# Control of the volume per atom of TiTaSi2 (R-3m) through the biaxial strain in the (0001) plane

I searched for the biaxial strain in the (0001) plane at which the calculated volume per atom of TiTaSi2 (R-3m) equals 16.02 Å³ within 0.02 Å³. All runs used PBEsol in CP2K. Only a fixed set of settings could be run, namely -3, -2, -1 and 0 %.

The starting point was 0 %, where the value came out as 16.32 Å³. The last result was too high, and because stretching a crystal usually gives it more volume, the following run used -2 %. It returned 16.14 Å³. A linear estimate from the last two results puts the target near -3.3 %. I used the closest available setting, -3 %, which gave 16.02 Å³. Since this value lies within the tolerance, no further runs were needed, and the search took three runs in total.